The volume per atom is to be calculated, candidate by candidate, for 12 crystals of space group Pm until one matches 12.719 Å³ within 0.500 Å³. All runs use PET-OMat-S in UPET 0.3.1. Each candidate's mean atomic mass, known in advance, is given in the table.

```
candidate    mean atomic mass (u)
AlIn3PN3                    55.55
TiPt7Si5Ge3                110.73
Ti3CrCN3                    31.20
Hf3SiGe2N8                  58.63
Al2Ga5InAs8                 69.80
Ni3RuSi4                    48.69
Mg2ZnCdSe4                  67.79
GaInAsP                     72.61
HfTiNb2Si4                  65.56
Si4GePbN8                   36.02
Mg3Zn2Cd3S8                 49.84
Ti2V2Si3Sn                  50.07
```

For crystals of space group Pm, a larger volume per atom has mostly been found together with a higher mean atomic mass, and the selection relies on this.

The first candidate is Al2Ga5InAs8, with a volume per atom of 24.438 Å³. The result exceeds the target. We turn to Ti3CrCN3, whose mean atomic mass is lower at 31.20 u, and obtain 9.422 Å³. A straight line through the last two results puts the target at a mean atomic mass of about 39.68 u. Of the remaining candidates, Si4GePbN8 comes nearest (36.02 u) and gives 12.064 Å³. Since the value lies below the target, we choose Mg3Zn2Cd3S8, a crystal with a higher mean atomic mass (49.84 u). It returns 23.449 Å³. To lower the result, the search moves to a lower mean atomic mass with Ni3RuSi4 (48.69 u), which gives 12.543 Å³. After five runs, this crystal is identified as the one sought.